The biaxial strain in the (001) plane at which Ga2O3 (C2/m) reaches a target mean nearest-neighbour distance

Calculations with r2SCAN in the unnamed code were used to find the biaxial strain in the (001) plane at which Ga2O3 (C2/m) has a mean nearest-neighbour distance of 1.867 Å, within 0.001 Å. Runs can be performed at -2, -1, 0, +1 and +2 %, and at no other setting.

At 0 %, the first calculation gave 1.862 Å.

So far the result is too low. It is known that stretching a crystal usually moves its atoms apart. The search therefore moves to +1 %. There the value is 1.867 Å.

This meets the tolerance. In total, the search required two runs.